I am looking for a crystal among 15 crystals that contain gallium whose longitudinal speed of sound is 7.61 km/s, give or take 0.10 km/s. Each candidate is calculated separately with PET-OMAD-S+D3(BJ) in UPET.

For each candidate, the volume per atom is known from earlier calculations:

| candidate | structure | volume per atom (Å³) |
|---|---|---|
| Y2ScGaN4 | P2/m | 12.053 |
| Al3GaInAs5 | Pm | 23.146 |
| YAl4GaN6 | Cm | 11.488 |
| AlGa3P4 | P-4m2 | 19.655 |
| Ga4InSb5 | I-4m2 | 28.615 |
| Ga5SbAs4 | Cm | 22.996 |
| GaAs | zinc blende | 21.999 |
| ScGa2In3As6 | Cm | 25.415 |
| Y2Sc4GaInN8 | Pm | 11.589 |
| AlGa5N6 | Cm | 11.036 |
| AlGaInSbAs2 | C2 | 25.594 |
| Al2GaInSb4 | P1 | 29.230 |
| Ga5In3N8 | P3m1 | 12.663 |
| Al2Ga3As2P3 | R3m | 20.643 |
| GaInP2 | P-4m2 | 22.033 |

Earlier results for crystals that contain gallium show that those with a larger volume per atom mostly have a lower longitudinal speed of sound. This relation guides the choice among the candidates.

The first calculation, for GaAs, gives a longitudinal speed of sound of 4.69 km/s. Below the target, so next comes AlGa5N6, whose volume per atom is smaller at 11.036 Å³. It gives 7.57 km/s. That matches the target of 7.61 km/s, and the search ends after two runs.